We look for the strain along [111] under uniaxial stress at which Rh (fcc) has a density of 11.94 g/cm³, within 0.01 g/cm³. The runs use GFN1-xTB in tblite 0.8.0. We can only run the calculations at -1.2, 0, +1.2 and +2.4 %.

We start at 0 %. The result is 12.01 g/cm³. So far the result is too high. We know that stretching a crystal usually lowers its density. This points to +2.4 %, which gives 11.88 g/cm³. From the last two runs, a straight line hits the target at roughly +1.3 %. At +1.2 %, the closest setting, the result is 11.95 g/cm³. That is close enough to 11.94 g/cm³. The search stops after three runs.